Search among 14 crystals that contain tantalum for a formation energy of -0.6689 eV/atom (tolerance 0.0700 eV/atom). Each candidate run separately, PBEsol in GPAW. From earlier calculations, volume per atom is already available for each candidate:

| candidate | structure | volume per atom (Å³) |
|---|---|---|
| Zr2Ta2VN5 | P-6m2 | 10.73 |
| HfTiTa2Si8 | Cm | 14.85 |
| Ti4Ta2CrAlC4 | P-3m1 | 12.47 |
| TaSiGe4Pb2 | P-42m | 26.82 |
| Li2TiTa | Pmm2 | 16.82 |
| Ta2C | CdI2 type | 13.64 |
| ZrTi2TaSi4 | Pmm2 | 15.49 |
| Ta2CoCuSn2 | P3m1 | 16.32 |
| TaAsO4 | Pc | 12.72 |
| TaNbMo2 | P4/mmm | 16.29 |
| TaSi | Cmmm | 15.43 |
| TiTa2NbC4 | C2/m | 10.74 |
| TaWSiC | C2/m | 12.87 |
| TaNbWSi6 | Fmm2 | 14.10 |

Among crystals that contain tantalum, those with a larger volume per atom have mostly had a higher formation energy in earlier results, so the search uses volume per atom as a guide.

The first candidate, TaWSiC, gives -0.2252 eV/atom.

Above target. The next candidate, TiTa2NbC4, has a smaller volume per atom of 10.74 Å³ and returns -0.7612 eV/atom.

To bring the result up, Ti4Ta2CrAlC4 is calculated next, with a larger volume per atom of 12.47 Å³. It gives -0.6306 eV/atom.

Accepted as the crystal looked for. Total: three runs.